### Finding the share of Mo replaced by W that gives NbMo2 (CdI2 type) a chosen lattice parameter c

Below, the share of Mo replaced by W is varied for NbMo2 (CdI2 type) until its lattice parameter c lies within 0.0004 Å of 2.7782 Å. The calculations were done in Quantum ESPRESSO with PBE. Results can be looked up for the settings 0, 25, 50, 75 and 100 %, but not for any intermediate setting.

The search begins with a run at 0 %. The result is 2.7915 Å. The first run was made at an extreme setting, and the result was above the target. Only one side of the range is left to try. With 50 % the value is 2.7837 Å. Drawing a straight line through the last two results, we expect the target at about 85 %. The run at 75 %, the nearest setting we can use, gives 2.7794 Å. The step helped but did not reach the target, so we continue in the same direction to 100 %. The result is 2.7784 Å. This is within the tolerance, so the search stops here.